This section searches 11 crystals that contain silicon for one with a formation energy of −2.6496 eV/atom, within 0.1000 eV/atom, calculating one candidate at a time with PBE in the unnamed code. Earlier calculations give the following values of volume per atom for the candidates.

```
candidate   structure  volume per atom (Å³)
MgSiN2            R3m                11.079
SiGe2Pb        Pmn2_1                27.012
Co4SiGe         P-6m2                11.124
Si2Ge5Sn         P3m1                24.325
Ni2SiGe        Pmc2_1                12.973
LuScSi2O7          C2                12.290
ZrSiO4       I4_1/amd                11.191
CoCuSi4          R-3m                13.775
YNbBe2Si2       P-3m1                14.975
HfSi3O8          Pmm2                 9.288
Si2Ge4SnPb         Cm                26.294
```

Since earlier results for crystals that contain silicon show a higher formation energy mostly where the volume per atom is larger, the candidates are chosen with this in mind. The search begins with Si2Ge4SnPb, which gives 0.1283 eV/atom. For Ni2SiGe, chosen for its smaller volume per atom of 12.973 Å³ after a result that was too high, the calculation gives −0.3842 eV/atom. With the value above the target, HfSi3O8 is tried next for its smaller volume per atom of 9.288 Å³. The result is −2.6181 eV/atom. Since the result falls within the tolerance of the target, this crystal is the answer and the search ends.